Determination of the share of In replaced by Bi at which GaIn3O6 (R3) reaches a target mean nearest-neighbour distance

Target: mean nearest-neighbour distance of GaIn3O6 (R3) equal to 2.108 Å, tolerance 0.002 Å. Variable: share of In replaced by Bi. Method: SevenNet-0. Program: SevenNet. Runs are available only at the following settings: 0, 33.3, 66.7 and 100 %.

First run: setting 0 %, result 2.078 Å.

The initial run, at the outermost available setting, gave a value that is too low. One side of the range is left. 33.3 % is tried next and yields 2.101 Å.

Direction correct, step insufficient. Next run at 100 %: 2.137 Å.

With the target between the values at 33.3 % and 100 %, the setting 66.7 % is tried. It gives 2.107 Å.

The tolerance is met. No further runs are made.